Search over biaxial strain in the (001) plane for a target volume per atom of In2AsP (P-4m2)

I searched for the biaxial strain in the (001) plane that gave In2AsP (P-4m2) a volume per atom of 27.3 Å³ within 0.1 Å³, calculating each setting with PBE+D3 in CP2K. The calculations could only be run at -1.2, 0, +1.2 and +2.4 %.

My first run was at 0 %. It gave 27.6 Å³. With the result too high, I used the fact that stretching a crystal usually gives it more volume to pick the side of the next step. -1.2 % gave 27.3 Å³. That was within the tolerance of the target, so the search stopped there.